### Matching a target minimum direct gap within crystals that contain tin

To find which of 14 crystals that contain tin has a minimum direct gap of 2.0 eV within 0.1 eV, candidates are calculated one at a time with HSE06@PBE in GPAW. The geometries come from an earlier relaxation with r2SCAN. The table below gives the mean atomic mass of every candidate, which is known in advance.

| candidate | structure | mean atomic mass (u) |
|---|---|---|
| CsRbSn2Br6 | P4/mmm | 93.52 |
| Si11Sn | C2 | 35.64 |
| CsSnBr3 | cubic perovskite | 98.27 |
| MgCdSn2O4 | Pm | 54.77 |
| SnTe | P6_3/mmc | 123.16 |
| Si2SnN4 | P2_1/m | 32.99 |
| Si2SnPbO8 | Imm2 | 42.51 |
| Si5Ge2SnC4 | R3 | 37.70 |
| KLiSn4Cl10 | I422 | 54.71 |
| In2Sn2O7 | Fd-3m | 52.64 |
| Cs2Sn2Br3Cl3 | Pmm2 | 84.93 |
| Al2Sn2O7 | C2/m | 36.67 |
| Ge3SnO7 | C2 | 40.78 |
| SnCO4 | P321 | 32.45 |

Earlier results for crystals that contain tin show that those with a higher mean atomic mass mostly have a smaller minimum direct gap. This guides the choice of the next candidate.

The calculation for Al2Sn2O7, the first candidate, gives 3.5 eV. Since the value is too high, the search turns to a higher mean atomic mass, choosing Cs2Sn2Br3Cl3 (84.93 u). It gives 1.3 eV. The value falls short of the target. Next is MgCdSn2O4, which has a lower mean atomic mass (54.77 u), and it gives 2.0 eV. Since the value is within the tolerance, this crystal is the answer, and no further crystals need to be checked.